## A search among crystals of space group R-3 for a specified band gap

This brief records a search among 10 crystals of space group R-3 for a band gap of 6.535 eV (tolerance 0.200 eV). Each candidate is calculated in turn with VASP 6.6.1 at the mBJ level. All calculations start from geometries previously relaxed with r2SCAN. Each candidate is listed below together with its known mean atomic mass.

```
candidate    mean atomic mass (u)
MnSnO3                       44.3
LuInO3                       67.6
LiAlC2O6                     15.4
LiSbO3                       35.3
LaPb2BiO6                    85.8
HfTeH2O6                     40.4
ScCu3Se3                     67.5
La4Zr2SiO12                  50.4
ZrMnO3                       38.8
CaZnC2O6                     22.5
```

The selection is guided by a trend seen in earlier results for crystals of space group R-3: those with a higher mean atomic mass tend to have a smaller band gap.

For the first candidate, LaPb2BiO6, the band gap comes out as 2.396 eV. Since the value falls short of the target, the next candidate has a lower mean atomic mass. This is ZrMnO3 (38.8 u), which yields 3.246 eV. The result is too low, so a crystal with a lower mean atomic mass is taken next: LiAlC2O6, with a mean atomic mass of 15.4 u. It gives 7.069 eV. On a linear estimate from the last two results, a mean atomic mass of roughly 18.7 u is required. The nearest remaining candidate is CaZnC2O6, at 22.5 u, which yields 6.609 eV. This is the crystal that was sought, and the search ends here.